A search among crystals that contain iron for a chosen mean nearest-neighbour distance

Calculations with PET-OMat-S in UPET 0.3.1 were made, one candidate at a time, to find which of 13 crystals that contain iron reached a mean nearest-neighbour distance of 2.4883 Å, within 0.0200 Å.

The mean atomic mass of each candidate was already known and is listed in the following table.

\begin{tabular}{lrr}
\hline
candidate & structure & mean atomic mass (u) \\
\hline
Fe2NiO3 & I4/mmm & 36.40 \\
MnFeNiPd & P4mm & 68.97 \\
TaFeO4 & P2\_1/c & 50.13 \\
Mn2FeNi12Pt & Pmmm & 66.57 \\
FeSbO2F2 & C2/c & 41.27 \\
AlFe3Si & Pm-3m & 44.52 \\
Mn4Fe3CoPt4 & Pmm2 & 102.21 \\
FeNiO2 & P4/mmm & 36.63 \\
Mn2FeGe & Ama2 & 59.59 \\
Fe3Co5B4 & Amm2 & 42.12 \\
BaHfFe2O6 & R3 & 52.35 \\
HfFe2O4 & spinel & 50.60 \\
Fe2Ni3Pd2Ru & Pmm2 & 75.21 \\
\hline
\end{tabular}

Previous results for crystals that contain iron indicated that the mean atomic mass and the mean nearest-neighbour distance mostly rose together, with a higher mean atomic mass usually meaning a larger mean nearest-neighbour distance. This informed the selection. First, HfFe2O4 was calculated, with a result of 2.0339 Å. The result was too low. A candidate with a higher mean atomic mass was therefore chosen, Fe2Ni3Pd2Ru at 75.21 u, and it gave 2.5272 Å. Based on a linear estimate from the last two results, the target corresponded to a mean atomic mass of about 73.27 u. Next came MnFeNiPd, the nearest remaining candidate (68.97 u), which gave 2.5568 Å. With MnFeNiPd, the value moved further from the target, against expectation. This indicated that other factors besides the mean atomic mass played a part, and the search continued. To bring the value down, the search moved to a lower mean atomic mass: Mn2FeNi12Pt, with 66.57 u, gave 2.4983 Å. This crystal therefore matched the target of 2.4883 Å, and the search was complete after four runs.